**Picking out one of the crystals of space group P3m1 by its effective hole mass**

This search asks which of 11 crystals of space group P3m1 reaches an effective hole mass of 1.06 mₑ, within 0.03 mₑ. We use PBEsol in VASP and calculate one candidate at a time. For each candidate, the band gap is known from previous calculations. These values are collected here.

```
candidate,band gap (eV)
Mg8Se3S5,2.59
Cd4Pb2Se3S3,0.97
Mg4Hg2SeS5,0.38
Mg5Hg3SeS7,0.61
Zn2TeSe,0.47
Sc3In4BN8,0.45
La2AsN,0.74
Y2ScAlGa4N8,1.84
Al6Sb3As2P,0.41
SiC5,1.01
Cd2PbSe3,0.83
```

For crystals of space group P3m1, earlier results show that the band gap and the effective hole mass mostly rise together, so that a larger band gap goes with a larger effective hole mass. We used this trend to pick the next candidate.

The calculation for Al6Sb3As2P, the first candidate, gives 0.26 mₑ.

Since we are below the target, we look for a larger band gap. For Y2ScAlGa4N8 it is 1.84 eV, and the result is 1.07 mₑ.

With this result the crystal meets the requirement, and the search stops.